## ZrRuN2 (R-3m): the shear strain between [0001] and [1-100] required for a given minimum optical phonon frequency

The question was at which shear strain between [0001] and [1-100] the minimum optical phonon frequency of ZrRuN2 (R-3m) reaches 89.18 cm⁻¹, within 0.40 cm⁻¹. It was answered by calculations with r2SCAN in VASP. No runs can be made at settings other than 0, +1.2, +2.4 and +3.6 %.

At +2.4 %, the first run gave 86.19 cm⁻¹. Too low a value was obtained, and one run does not show which way to go. A second run at 0 % gave 90.33 cm⁻¹.

By a linear estimate through the last two runs, about +0.7 % would be needed. At +1.2 %, the nearest setting available, 89.34 cm⁻¹ was obtained. The target of 89.18 cm⁻¹ is met within the tolerance, so no further runs were needed.